This search aimed to find, among 9 crystals that contain hafnium, one whose formation energy came within 0.090 eV/atom of −0.805 eV/atom. Each candidate was calculated in turn with PBEsol using Quantum ESPRESSO. Before the search, the mean nearest-neighbour distance of every candidate was available from earlier work, and these values were tabulated as follows.

| candidate | structure | mean nearest-neighbour distance (Å) |
|---|---|---|
| ZrHf2Pb3O9 | Amm2 | 2.10 |
| Hf2Ru3MoSi3 | Amm2 | 2.51 |
| HfCo | CsCl type | 2.70 |
| HfWMo2N2 | P4mm | 2.15 |
| Hf3Zn | Pmm2 | 2.97 |
| HfTi2Nb2N5 | R3m | 2.16 |
| HfTiVN3 | I4mm | 2.05 |
| HfGeO4 | I4_1/amd | 1.81 |
| ZrHfCN | C2/m | 2.28 |

Previous results for crystals that contain hafnium indicated that the mean nearest-neighbour distance and the formation energy mostly rose together, with a larger mean nearest-neighbour distance usually meaning a higher formation energy. This informed the selection.

First, HfCo was calculated, with a result of −0.367 eV/atom. The result was too high. A candidate with a smaller mean nearest-neighbour distance was therefore chosen, Hf2Ru3MoSi3 at 2.51 Å, and it gave −0.787 eV/atom. This was the crystal that had been sought, and the search ended there.